Which of 16 crystals that contain selenium has a band gap of 2.377 eV, within 0.080 eV? We calculate the band gap for one candidate at a time with HSE06@PBE in GPAW. All structures had been relaxed beforehand with PBEsol.

Each candidate's mean atomic mass is already available. The table lists it.

```
candidate,structure,mean atomic mass (u)
Mg3TeSeS,P3m1,51.9
Zn6SeS5,P3m1,52.6
Cd10TeSe8S,Cm,95.8
Sn2Se3S,C2,84.4
CdSe,wurtzite,95.7
LiLaW2Se8,I-4,95.4
Pb6Te5Se,P2/m,163.3
Zn2Cd2SeS3,Fmm2,66.3
Zn4TeSeS2,I-42m,66.5
MgCdSe2,P-4m2,73.7
MgCd3Se2S2,Amm2,72.9
Na7LiSe4,P-43m,40.3
Al2Ga2Bi2Se9,Pbam,88.1
Zn3SeS2,Imm2,56.5
ZnCdHgSe3,C222_1,102.5
Zn4SeS3,P-43m,54.6
```

Earlier results for crystals that contain selenium show that those with a higher mean atomic mass mostly have a smaller band gap. This guides the choice of the next candidate.

The search begins with Zn3SeS2, which gives 2.930 eV. Since the value is above the target, the next choice is MgCdSe2, whose mean atomic mass is higher at 73.7 u. The result is 2.378 eV. The search ends with this crystal, which meets the target after two runs.